I wanted to know at which biaxial strain in the (0001) plane the density of GaAlN2 (P3m1) would come to 4.462 g/cm³, within 0.020 g/cm³. This was worked out with PBE calculations in VASP. Because runs were possible at -2.4, -1.2, 0, +1.2 and +2.4 % only, the search was restricted to this set of settings.

A first run was made at -1.2 %. It gave 4.710 g/cm³.
At this point the value was too high. From physics, stretching a crystal usually lowers its density. Following this, 0 % was run next and gave 4.624 g/cm³.
A straight line through the last two runs reached the target at about +2.3 %. The nearest available setting was +2.4 %, which gave 4.462 g/cm³.
Since this lay within the tolerance, no further runs were needed, and three runs had been made in total.

The runs were recorded in the table below in the same order as they were made.

```
strain (%)  density (g/cm³)
-1.2                  4.710
0                     4.624
2.4                   4.462
```